We want the biaxial strain in the (10-10) plane at which ZnS (P6_3mc) has an in-plane stress of -1.057 GPa, give or take 0.100 GPa. To find it we run Stillinger-Weber calculations with LAMMPS 22 Jul 2025. Keep in mind, though, that runs are possible at -1, -0.5, +0.5 and +1 % and nowhere in between.

Beginning at +1 %, the result is 0.900 GPa. What we have so far is too high. Physics helps here: more stretching needs more tensile stress. Following that, the next setting is +0.5 %, and it gives 0.454 GPa. A straight line through the last two runs reaches the target at about -1.19 %. The nearest setting we can use is -1 %, and it gives -1.111 GPa. This lands close enough to -1.057 GPa, so we are done after three runs.

Putting it all in one place, the table shows the runs from above in the same order as they were carried out.

| strain (%) | in-plane stress (GPa) |
|---|---|
| 1 | 0.900 |
| 0.5 | 0.454 |
| -1 | -1.111 |